This experiment determines, with PBE in GPAW, the biaxial strain in its plane at which In6Se5S (single layer) has a band gap within 0.03 eV of 1.76 eV. Geometries were taken from a prior relaxation with r2SCAN. The protocol allows calculations at -1, 0, +1 and +2 % and at no intermediate or further settings.

An initial run at 0 % returns 1.56 eV. The value falls short of the target, and one run does not show which way to go, so +2 % is tried next. It gives 1.20 eV. A straight line through the last two runs reaches the target at about -1.1 %. The nearest available setting is -1 %, which gives 1.74 eV. The value is within the tolerance, which ends the search after three runs.